Using PBE in GPAW, we look for the pressure that gives ZrHf (Cmmm) a density of states near the Fermi level of 1.638 states/eV per atom, within 0.004 states/eV per atom. Only a discrete set of settings can be examined here, namely 0, 1.5, 3 and 4.5 GPa.

We begin at 4.5 GPa and obtain 1.551 states/eV per atom. A value that is too low at the very edge of the range leaves only one side to search. Of the settings on that side, 1.5 GPa comes next. It gives 1.606 states/eV per atom. A straight line through the last two runs reaches the target at about -0.2 GPa. The nearest setting available is 0 GPa, which gives 1.635 states/eV per atom. This is close enough to the target, and no further run is needed.